## Screening the ionisation energy of films that contain sulfur

The search covers 15 films that contain sulfur, looking for an ionisation energy of 7.162 eV with a tolerance of 0.100 eV. Each candidate is calculated separately with PBEsol in Quantum ESPRESSO.

For each candidate, the mean nearest-neighbour distance is known from earlier calculations and appears in the following table.

| candidate | crystal structure | film | mean nearest-neighbour distance (Å) |
|---|---|---|---|
| Zn3SeS2(100) | Imm2 | 9.6 Å | 2.3010 |
| MgHg2SeS2(11-20) | P3m1 | 8.4 Å | 2.4733 |
| Ba2SO(11-20) | R-3m | 6.2 Å | 2.6960 |
| Cd5TeSe2S2(100) | I-4m2 | 6.5 Å | 2.5524 |
| CaPbS2(11-20) | R-3m | 8.1 Å | 2.7163 |
| Sn2TeS(010) | Cm | 8.5 Å | 2.7235 |
| SnPb4Te3S2(11-20) | R-3m | 4.4 Å | 2.8346 |
| Si5S2O8(0001) | – | 9 Å, S at the surface | 1.6620 |
| LiZnPS4(100) | I-4 | 5.7 Å | 2.1098 |
| Zn5Se2S3(11-20) | R3m | 7.7 Å | 2.3020 |
| CdZnS2(11-20) | R3m | 7.9 Å | 2.3286 |
| Pb3SeS2(001) | Immm | 12.7 Å | 2.7913 |
| Hg2SeS(110) | Pmc2_1 | 11.0 Å | 2.5188 |
| SrCu2S2(100) | I4/mmm | 11.2 Å | 2.3866 |
| Cd5Te2SeS2(11-20) | R3m | 8.7 Å | 2.5929 |

The choice is guided by earlier results for films that contain sulfur: in these, a larger mean nearest-neighbour distance mostly comes with a lower ionisation energy.

The search opens with Zn3SeS2(100), at 5.881 eV. The value is too low, which points to a smaller mean nearest-neighbour distance. The next candidate, LiZnPS4(100) at 2.1098 Å, gives 6.315 eV. Joining the last two points by a straight line gives about 1.7367 Å as the mean nearest-neighbour distance for the target. Among those left, Si5S2O8(0001) at 1.6620 Å is nearest, with a result of 7.142 eV. This crystal is the one sought, which ends the search after three runs.